## Search among crystals of three elements for a given Young's modulus

We search 12 crystals of three elements for a Young's modulus of 380 GPa, within 10 GPa. One candidate is calculated at a time, with PET-OMAD-S in UPET. Earlier calculations provide the mean nearest-neighbour distance for all candidates, as listed here.

| candidate | structure | mean nearest-neighbour distance (Å) |
|---|---|---|
| Al3BN4 | P-43m | 1.735 |
| MgHg2Te3 | I-4m2 | 2.803 |
| LiAuTe | Fddd | 2.655 |
| Mg2Pd3O8 | P6_3mc | 1.982 |
| VZn3N3 | P6_3/mmc | 1.872 |
| Sc5GaP6 | P4/mmm | 2.606 |
| Ge4PbC3 | P3m1 | 1.977 |
| MgNiAs | half-Heusler | 2.480 |
| ZrNi2Sn | Heusler | 2.696 |
| La4Se3S | Pm-3m | 2.991 |
| NbVN2 | P-6m2 | 2.112 |
| CuAu3Sn4 | C2/m | 2.712 |

Earlier results for crystals of three elements show that those with a larger mean nearest-neighbour distance mostly have a lower Young's modulus. This guides the choice.

First candidate: MgHg2Te3. Result: 23 GPa. The result is below the target. Next is Al3BN4, whose mean nearest-neighbour distance is smaller, at 1.735 Å. It gives 386 GPa. This is the crystal the search looked for.